Finding the pressure that gives MgHgTe10 (C2/m) the right lattice parameter a

At what pressure does MgHgTe10 (C2/m) arrive at a lattice parameter a of 10.527 Å, give or take 0.020 Å? The search below answers this with PET-OMAD-S calculations in UPET 0.3.1. Runs are available at 0, 1, 2 and 4 GPa and at no other settings.

A first calculation at 0 GPa yields 10.670 Å. So far the result is too high. Physics offers a guide here: pressure usually shortens the lattice parameters. Following that hint, the next run uses 1 GPa and yields 10.583 Å. A straight line through the last two runs reaches the target at about 1.6 GPa. The nearest available setting is 2 GPa, which gives 10.492 Å. Settings 1 GPa and 2 GPa sit next to each other in the available range, and the target of 10.527 Å falls between their results. Neither is close enough to count, however. The best that can be offered is 2 GPa, which gives 10.492 Å, together with a linear estimate of about 1.6 GPa for where the target would be reached.